I wanted to find which of 12 crystals of two elements has an elastic constant C11 of 495.09 GPa, within 20.00 GPa, calculating the elastic constant C11 for one candidate at a time with vdW-DF-cx in SIESTA.

I start from the mean nearest-neighbour distance of the candidates, which earlier calculations have already determined. The values are listed below.

| candidate | mean nearest-neighbour distance (Å) |
|---|---|
| ZrO2 (fluorite) | 2.203 |
| ZrSe2 (CdI2 type) | 2.688 |
| CoSi2 (fluorite) | 2.319 |
| InSe (R3m) | 2.680 |
| Cd6Mo (Fm-3m) | 2.963 |
| SnSe2 (R-3m) | 2.756 |
| InAs (rock salt) | 2.854 |
| GaS (R-3m) | 2.368 |
| SnO2 (fluorite) | 2.231 |
| Mg2Sn (antifluorite) | 2.946 |
| ZnS (P6_3mc) | 2.327 |
| CuIr (WC type) | 2.644 |

To choose among the candidates, I rely on earlier results for crystals of two elements, which show that those with a larger mean nearest-neighbour distance mostly have a lower elastic constant C11.

Starting candidate: Cd6Mo, result 115.50 GPa.

To bring the value up, I picked SnO2, with a smaller mean nearest-neighbour distance (2.231 Å), and got 466.38 GPa.

Linear estimate: mean nearest-neighbour distance of about 2.171 Å. Nearest remaining candidate: ZrO2, 2.203 Å. Result: 547.18 GPa.

After three runs, I am ending the search without a match. Based on the results so far and the rule guiding the search, the crystal I am looking for should have a mean nearest-neighbour distance between 2.203 Å and 2.231 Å, but none of the untried candidates falls in that range. The closest result was that of SnO2, with 466.38 GPa.